Among 13 crystals that contain oxygen, a crystal with a Young's modulus of 82.42 GPa, within 5.00 GPa, was sought. The Young's modulus was calculated for one candidate at a time with SevenNet-l3i5 in SevenNet 0.13.0.

Values of the formation energy from earlier calculations are collected below for all candidates.

```
candidate    structure  formation energy (eV/atom)
MgZn3SnO6          R3m                      -1.627
LuScTi2O7         C2/c                      -3.341
Nb2CO             R-3m                      -1.031
Sc3AlO6            R32                      -3.352
Mg4SiSnO8         P3m1                      -2.404
NbIr2RuO8         Cmm2                      -1.284
Ba2PbBiO6         C2/m                      -1.772
Ca2TaBiO6       P2_1/c                      -2.462
ZrSnPb2O6          R3m                      -1.916
La2YAlO6           R-3                      -3.319
Zr2Hf2TiO10       R-3m                      -3.240
NaYPb2O6        P4/mmm                      -1.438
GaBiO3            C2/m                      -1.389
```

The choice of candidates relied on earlier results for crystals that contain oxygen, in which the Young's modulus is mostly lower where the formation energy is higher.

First, NbIr2RuO8 was calculated. The result is 191.93 GPa. To lower the result, a candidate with a higher formation energy was selected: Nb2CO, with -1.031 eV/atom. It gives 82.11 GPa. This crystal is the one sought, and the search ends after two runs.